## Finding a set maximum zone-centre phonon frequency without LO shift among crystals that contain mercury

Among 14 crystals that contain mercury, which one has a maximum zone-centre phonon frequency without LO shift of 176 cm⁻¹, within 8 cm⁻¹? r2SCAN calculations in GPAW 26.7.0 are run for one candidate at a time.

From earlier calculations, the candidates have the following values of volume per atom.

| candidate | structure | volume per atom (Å³) |
|---|---|---|
| CdHg3Se4 | P-43m | 29.541 |
| Cu2HgSiTe4 | I-42m | 28.001 |
| Hg4Te2SeS | P-42m | 31.643 |
| Zn3HgSe4 | P3m1 | 24.277 |
| ZnHgTeS | P3m1 | 27.011 |
| ZnHgS2 | P6_3mc | 22.623 |
| ZnHg3Te4 | P-43m | 33.588 |
| ZnHgTeS | R3m | 27.120 |
| Mg3HgSe2S2 | P3m1 | 25.375 |
| LiHg | CsCl type | 18.210 |
| ZnHg3Te4 | P-4m2 | 33.559 |
| CdHgS2 | P-4m2 | 25.806 |
| Hg4TeSe3 | P-43m | 31.228 |
| LiGaHg2Te4 | I-4 | 32.451 |

For crystals that contain mercury, earlier results indicate that the maximum zone-centre phonon frequency without LO shift is mostly lower where the volume per atom is larger. The search uses this to decide which candidate to try.

The first candidate is Cu2HgSiTe4. Its maximum zone-centre phonon frequency without LO shift is 352 cm⁻¹.

Too high, so the search moves to a larger volume per atom. ZnHg3Te4 (P-43m) has 33.588 Å³ and gives 160 cm⁻¹.

The last two results, joined by a straight line, point to a volume per atom of about 33.122 Å³. ZnHg3Te4 (P-4m2), at 33.559 Å³, is the closest left. It gives 170 cm⁻¹.

This is the one that was looked for, with the target of 176 cm⁻¹ met.